Which of 10 crystals of space group Cm has a minimum direct gap of 0.9 eV, within a tolerance of 0.1 eV? To answer this, the minimum direct gap is computed for each candidate in turn with HSE06 in the unnamed code. The atomic positions and cell shapes were taken from earlier relaxations carried out with r2SCAN. Each candidate's mean atomic mass has been determined previously and is shown below.

```
candidate     mean atomic mass (u)
B6AsN5                          17
In5As2P3                        82
Ga6As5P                         69
CdCu2SiTe3Se                    91
CdCu2SiSeS3                     55
Al6As5P                         47
Al2GaInO6                       33
CuCNO                           26
La2SiGeO7                       45
In6As5P                         91
```

The choice of candidates rests on earlier findings for crystals of space group Cm, according to which their mean atomic masses and minimum direct gaps mostly vary in opposite directions.

1. The initial candidate, CdCu2SiSeS3, gives a value of 2.1 eV.
2. As the result is too high, Ga6As5P is chosen next, its mean atomic mass of 69 u being higher. It produces 1.6 eV.
3. Because this value is above the target, the next calculation concerns In5As2P3, whose mean atomic mass is higher, at 82 u. It returns 0.9 eV.

Accordingly, this is the crystal sought, and no further candidates need to be examined.